## The volume per atom of BaSrZr2O6 (P4/mmm) as a function of biaxial strain in the (001) plane

Using PET-MAD-S 1.6 in UPET, I searched for the biaxial strain in the (001) plane that brings the volume per atom of BaSrZr2O6 (P4/mmm) to 14.36 Å³, within 0.03 Å³. Runs can be done at -1.5, -0.75, 0, +0.75 and +1.5 % and at no other setting.

At 0 %, the first run gave 14.53 Å³.

The current value is too high. Stretching a crystal usually gives it more volume, so I chose -0.75 % as the next setting. It gave 14.36 Å³. Since this lies within the tolerance, no further runs were needed. The search took two runs in total.